At which biaxial strain in the (0001) plane does the density of GaIn3O6 (R3) come to 6.875 g/cm³, within 0.010 g/cm³? I used PET-OMat-S+D3(BJ) calculations in UPET 0.3.1 to find out. The answer has to come from runs at 0, +1, +2 and +3 %, as I cannot run at any other setting.

The first run, at +3 %, gives 6.734 g/cm³.

The current value is too low. From physics, stretching a crystal usually lowers its density. The next setting is therefore +2 %, and there the value is 6.804 g/cm³.

A straight line through the two latest runs points to about +1.0 %. The nearest available setting is +1 %, where I obtained 6.880 g/cm³.

This is within the tolerance, so I ended the search here.